The goal is the biaxial strain in the (100) plane at which Cu5AgSn2 (Pm) has a density of 8.93 g/cm³, to within 0.01 g/cm³. Each run uses MACE-MPA-0 in MACE. Only 0, +1, +2 and +3 % are open to calculation.

We start at +2 % and get 8.84 g/cm³. So far the result is too low. We know that stretching a crystal usually lowers its density. That points to 0 %, which gives 9.01 g/cm³. The linear estimate from the last two runs is about +0.9 %. We take +1 %, the nearest available, and obtain 8.93 g/cm³. Close enough to the target of 8.93 g/cm³. The search ends after three runs.